Matching a required effective electron mass within crystals that contain tungsten

Sought: one of 10 crystals that contain tungsten with an effective electron mass of 0.81 mₑ, within 0.04 mₑ. Candidates are calculated one at a time with PBEsol in VASP. Values of the band gap, taken from earlier calculations, are listed for all candidates.

| candidate | structure | band gap (eV) |
|---|---|---|
| WSn2O5 | C2/m | 2.017 |
| BaCaWMoO8 | I-4 | 3.675 |
| WPb2O5 | C2/m | 2.826 |
| W3MoS12 | P4 | 0.919 |
| WTeO6 | R-3 | 1.851 |
| W3SeO12 | Pmm2 | 0.709 |
| WSnO5 | Pmn2_1 | 0.747 |
| SrWS4 | I4_1/a | 1.094 |
| Li2WSnS6 | R3 | 0.544 |
| Ba2ZnWO6 | Fm-3m | 2.944 |

The choice is guided by earlier results for crystals that contain tungsten: a larger band gap usually comes with a larger effective electron mass.

The first candidate is W3SeO12, with an effective electron mass of 0.67 mₑ.

The value lies below the target, so W3MoS12 is chosen for its larger band gap, 0.919 eV. It yields 0.39 mₑ.

W3MoS12 gives a result further from the target, contrary to the rule of thumb. So more than band gap matters. Since the value is too low, the next candidate should have a larger band gap. WTeO6, with 1.851 eV, gives 0.66 mₑ.

Following a linear estimate, the target should lie at a band gap of about 2.369 eV. No remaining crystal is closer to this than WSn2O5, at 2.017 eV. Its result is 0.82 mₑ.

The result is within the tolerance. This crystal is the one sought, found after four runs.